# Looking for the biaxial strain in the (001) plane that gives Ca3Mn2O7 (Cmcm) the wanted volume per atom

This search looks for the biaxial strain in the (001) plane that brings the volume per atom of Ca3Mn2O7 (Cmcm) to 10.779 Å³ (tolerance 0.020 Å³). Calculations use PBEsol in VASP. The available settings are limited to -3.6, -2.4, -1.2 and 0 %, and the answer must be sought among these.

Run 1 at 0 % gives 10.957 Å³. With the value too high and knowing that stretching a crystal usually gives it more volume, we step over to -2.4 %. That run gives 10.626 Å³. A straight line through the last two runs hits the target at about -1.3 %. The nearest available setting is -1.2 %, which gives 10.790 Å³. This falls within the tolerance of the target, and the search ends after three runs.